The question here is at which biaxial strain in the (0001) plane the band gap of Al2O3 (R3m) comes within 0.03 eV of 4.22 eV. I answered it with PBE calculations in VASP 6.6.1. Only the settings -3, -2, -1 and 0 % are open to calculation here.

A first calculation at 0 % gives 4.01 eV.

My first run used a setting at one end of the range, and its value came out too low. That leaves only the settings on one side, so I ran -2 % next. It gives 4.39 eV.

Taking the last two runs and joining them by a straight line gives about -1.1 % for the target. Running -1 %, the closest available, gives 4.20 eV.

I accepted this value, since it lies within the tolerance, and made no further runs.

All runs are collected in the following table in the order in which they were carried out.

```
strain (%)  band gap (eV)
0                    4.01
-2                   4.39
-1                   4.20
```